## Picking a crystal by density from crystals that contain mercury

Aim: find which of 16 crystals that contain mercury reaches a density of 4.579 g/cm³, give or take 0.200 g/cm³. Method PBE, program GPAW, one crystal at a time.

The mean atomic mass is already known for every candidate:

| candidate | structure | mean atomic mass (u) |
|---|---|---|
| ZnHgBiCl | P3m1 | 127.60 |
| CdHgTeSe | R3m | 129.89 |
| HgCdTe2 | R3m | 142.05 |
| CdHg5Se6 | C2 | 132.43 |
| HgPbS2 | I4/mcm | 117.98 |
| Cu2HgSiTe4 | I-4 | 108.27 |
| HgSnTeS | P4/mmm | 119.74 |
| CoHgPb4 | I422 | 181.39 |
| YHg | CsCl type | 144.75 |
| ZnHg2Te3 | Imm2 | 141.56 |
| Cu2HgSnS4 | I-4 | 71.83 |
| Li3HgB4C4 | P2/m | 26.06 |
| Hg2AsF | P-6m2 | 123.78 |
| CdHg4Te4Se | I-4 | 150.41 |
| ZnCdHgTe3 | Cm | 126.86 |
| CdHgTeSe | P3m1 | 129.89 |

Among crystals that contain mercury, a higher mean atomic mass has mostly gone with a higher density in earlier results, so I let the mean atomic mass guide my choice.

The first crystal I calculate is Cu2HgSnS4, with a density of 5.396 g/cm³. Since the value is too high, I pick Li3HgB4C4, whose mean atomic mass is lower at 26.06 u. Result: 4.521 g/cm³. That is the one. I stop here.